On the share of O replaced by P required for a given gap between filled and empty levels of Al2Ga2SnO8 (C2/m)

The question is at which share of O replaced by P the gap between filled and empty levels of Al2Ga2SnO8 (C2/m) reaches 2.533 eV, within 0.100 eV. I approached it with PBE calculations in VASP 6.6.1. No settings other than 0, 4.17, 6.25 and 12.5 % can be used for the runs.

At 4.17 %, the calculation gives 1.146 eV. Too low, but with only one run the direction is unknown. A run at 12.5 % gave 0.000 eV.

Reversing the direction, the calculation at 0 % yielded 2.498 eV. That is close enough to the target of 2.533 eV, and the search concludes after three runs.